Adjusting share of Co replaced by Ru to reach a target maximum atomic spin moment for Co (fcc)

Search over share of Co replaced by Ru for Co (fcc): the maximum atomic spin moment should come to 1.741 μB within 0.005 μB. Calculations: PBE, VASP. Calculations can be done at 0, 3.7, 6.25 and 12.5 % only.

First run at 0 %: 1.642 μB. First run at an extreme setting: the value is too low. All remaining settings lie on one side of it. Next is 3.7 %, with a result of 1.730 μB. The last step moved toward the target but fell short, so 12.5 % is next. It gives 1.859 μB. Between 3.7 % and 12.5 % the result crosses the target. Trying 6.25 %: 1.742 μB. This meets the target within the tolerance, and no further runs are needed.